The question here is which of 12 crystals that contain antimony has a longitudinal speed of sound of 3.22 km/s, within 0.10 km/s. The longitudinal speed of sound is calculated with PBEsol in GPAW 26.7.0, one candidate at a time.

For each candidate, the volume per atom from earlier calculations is as follows.

| candidate | structure | volume per atom (Å³) |
|---|---|---|
| LiMgSb | P6_3mc | 23.6 |
| In3Sb2As | Imm2 | 32.1 |
| Al3SbAsP | P3m1 | 24.0 |
| Al2GaSbAs2 | I-4m2 | 24.9 |
| Rb2Ca2SbAs | P4mm | 36.9 |
| CaAuSb | half-Heusler | 25.2 |
| InBSbP | R3m | 21.4 |
| AlIn2Sb2P | Cm | 29.2 |
| Na2LiSb | P6_3mc | 25.8 |
| Al8SbAs7 | Pmm2 | 23.7 |
| GaAlSb2 | P3m1 | 28.8 |
| In3SbAsP | Imm2 | 29.0 |

We rely on a trend seen in earlier results for crystals that contain antimony. Those with a larger volume per atom mostly have a lower longitudinal speed of sound.

For the first candidate, LiMgSb, the longitudinal speed of sound comes out as 3.94 km/s.

The result lies above the target, so the search moves to a larger volume per atom. Na2LiSb, at 25.8 Å³, gives 3.20 km/s.

The search therefore ends with this crystal.